Among 10 crystals that contain magnesium, I wanted to find one with a minimum direct gap of 0.76 eV, allowing 0.10 eV. Rather than calculating all of them, I computed the minimum direct gap with PBE in CP2K 2026.2 for one candidate after another. The following table shows the mean atomic mass for each candidate, known in advance.

```
candidate	mean atomic mass (u)
MgHfZnSiO6 (R3)	39.2
Mg2Zn3CdO6 (P3m1)	37.8
Mg2ZrGeO6 (R3)	30.8
MgZnSe2 (P3m1)	61.9
MgPb2SeS2 (I4/mmm)	97.0
MgZnRh4O8 (F-43m)	45.0
MgZnSiGeO6 (R3)	28.6
KMgP (P4/nmm)	31.5
Mg3SeS2 (I-4m2)	36.0
MgZn3Cd2O6 (C222)	45.1
```

For crystals that contain magnesium, previous results indicate that the minimum direct gap is mostly smaller when the mean atomic mass is higher. This tells me which candidate to take next. The search starts with KMgP. Its minimum direct gap is 1.58 eV. The result is above the target. Moving to a higher mean atomic mass, I took MgZnRh4O8, at 45.0 u, which gives 0.81 eV. That matches the target of 0.76 eV, and the search among the crystals is complete.